Our target is a Fermi velocity of 12.539 ×10⁵ m/s for MgAg (CsCl type), with a tolerance of 0.007 ×10⁵ m/s. The quantity to vary is the biaxial strain in the (001) plane. Calculations are done with TPSS in VASP 6.6.1. Runs are possible only at the settings -1.5, 0, +1.5 and +3 %.

Step 1: run at 0 %. The value is 12.662 ×10⁵ m/s. The result is above the target. To learn which way the value moves, we run at -1.5 %. This gives 12.676 ×10⁵ m/s.

That step was in the wrong direction. We turn around and run at +1.5 %. It yields 12.585 ×10⁵ m/s. A straight line through the last two runs reaches the target at about +3.0 %. The nearest available setting is +3 %. It gives 12.536 ×10⁵ m/s. The tolerance is met. The search took four runs.